The biaxial strain in the (0001) plane at which the mean nearest-neighbour distance of NiPd (R-3m) reaches 2.637 Å, within 0.001 Å, is sought. It is determined by calculations with CHGNet 0.3.0 in the chgnet package. Only the settings -1.5, -0.75, 0, +0.75 and +1.5 % can be used for runs.

The initial run is carried out at 0 % and gives 2.626 Å.

This is too low. Since one run does not show which direction to take, a second run is made at −0.75 %, giving 2.632 Å.

The last two runs, joined by a straight line, put the target at roughly −1.37 %. The run is made at −1.5 %, the nearest available setting, and gives 2.637 Å.

The result agrees with the target, 2.637 Å, to within the tolerance. The search is therefore stopped.

The following table lists every run mentioned in the preceding text, in the sequence in which the runs were made.

| strain (%) | mean nearest-neighbour distance (Å) |
|---|---|
| 0 | 2.626 |
| −0.75 | 2.632 |
| −1.5 | 2.637 |